Selecting a crystal by formation energy from among crystals of the NiAs type

The aim is to find, among 8 crystals of the NiAs type, one with a formation energy of −0.129 eV/atom within 0.020 eV/atom. Candidates are calculated one by one using r2SCAN+SOC in the unnamed code. Each candidate's volume per atom has already been calculated. The values are summarised in the table below.

| candidate | volume per atom (Å³) |
|---|---|
| AuSi | 17.7 |
| NbCu | 16.3 |
| ThSi | 28.4 |
| AuPb | 25.2 |
| NbPt | 18.9 |
| AuBi | 25.8 |
| NbRh | 17.8 |
| AuSn | 22.8 |

In earlier results for crystals of the NiAs type, crystals whose volume per atom is larger mostly have a formation energy that is lower. This trend steers the search. First, AuSi is calculated, giving 0.178 eV/atom. Since the value is too high, AuSn is tried next because of its larger volume per atom of 22.8 Å³. Its result is −0.139 eV/atom. This is the crystal the search was looking for, so it ends here.